Among 8 crystals that contain mercury, which has an effective electron mass of 0.141 mₑ? We accept a deviation of 0.003 mₑ. The effective electron mass comes from PBEsol+D3 calculations in SIESTA, one candidate at a time. We already know the minimum direct gaps from earlier calculations. They are:

| candidate | structure | minimum direct gap (eV) |
|---|---|---|
| Mg2HgTe2Se | I-4m2 | 1.00 |
| In2HgTe4 | I-4 | 0.51 |
| Zn2HgSe2S | I-4m2 | 0.61 |
| Zn2HgTe2Se | I-4m2 | 0.37 |
| Mg2HgSe2S | I-4m2 | 1.27 |
| In2HgS4 | I-4 | 1.10 |
| In2HgSe4 | I-4 | 0.49 |
| Ca2MgHgI2N2 | Cmm2 | 0.76 |

A guide for crystals that contain mercury: when the minimum direct gap is larger, the effective electron mass is mostly larger. Earlier results show this. Starting with Zn2HgTe2Se, we obtain 0.038 mₑ. That is too low. So we take a crystal with a larger minimum direct gap: Zn2HgSe2S, at 0.61 eV. It gives 0.069 mₑ. Assuming a straight line through the last two results, the target lies at a minimum direct gap of about 1.17 eV. We pick In2HgS4, whose minimum direct gap of 1.10 eV is closest, and get 0.140 mₑ. This crystal fits. No further candidate is needed.